Which of 15 crystals of space group I-4m2 that contain selenium has a formation energy of −0.190 eV/atom, within 0.040 eV/atom? Runs with r2SCAN in the unnamed code test one candidate at a time.

Each candidate's mean atomic mass is already available:

| candidate | mean atomic mass (u) |
|---|---|
| Zn3Hg2SeS4 | 80.5 |
| Cs2TeSeO8 | 50.0 |
| BeCd2Se2S | 70.6 |
| Mg2ZnSe2S | 50.7 |
| GeBiSbSe4 | 102.8 |
| ZnCd4Te4Se | 110.4 |
| ScPbSe2I | 107.4 |
| In2CuAsSe2 | 87.7 |
| In2CuSbSe2 | 95.5 |
| RbMg2AsSe | 57.6 |
| Al2CuAsSe2 | 58.4 |
| In2CuPSe2 | 80.4 |
| In2AgAsSe2 | 95.1 |
| GeSb2Se4 | 90.3 |
| Y2CuPSe2 | 71.7 |

The choice uses a trend seen before in crystals of space group I-4m2 that contain selenium. Crystals of this kind with a higher mean atomic mass mostly have a higher formation energy.

First candidate: Cs2TeSeO8. Its formation energy comes out at −0.852 eV/atom. Below the target. Next candidate: In2CuAsSe2, with a higher mean atomic mass of 87.7 u. Result: −0.492 eV/atom. Too low. So the next candidate has a higher mean atomic mass. This is GeBiSbSe4, at 102.8 u. Result: −0.180 eV/atom. This is the crystal we were looking for. No further candidate is needed.